### Selecting a crystal by Debye temperature from crystals of four elements

This search looks for a crystal with a Debye temperature of 313.1 K, within 20.0 K, among 11 crystals of four elements. Each candidate in turn gets a SevenNet-l3i5 calculation in SevenNet 0.13.0. Below, each candidate appears with its known mean atomic mass.

```
candidate           mean atomic mass (u)
YScIn2N4 (P2/m)                       52
HfTiPb2O6 (Amm2)                      74
In3WMo2O12 (C2/m)                     51
Hf2GeSnO8 (P2)                        56
Na3Ta2SbO9 (P-3m1)                    46
ZrSi2Ge2C (Imm2)                      51
ZrHfPb2O6 (R3m)                       78
ZnCdCu2O4 (Pm)                        46
SiGe2SnO8 (Immm)                      35
CdPb5Se2S4 (C2/m)                    120
NbSi2Ge4Pb (Pm)                       81
```

Among crystals of four elements, a higher mean atomic mass mostly goes with a lower Debye temperature, according to earlier results. The search uses this to choose among the candidates.

For the first candidate, Hf2GeSnO8, the calculation yields a Debye temperature of 438.5 K. Since the value is too high, the next choice is HfTiPb2O6, with a higher mean atomic mass of 74 u. The calculation returns 303.1 K. That identifies the crystal in question, which ends the search after two runs.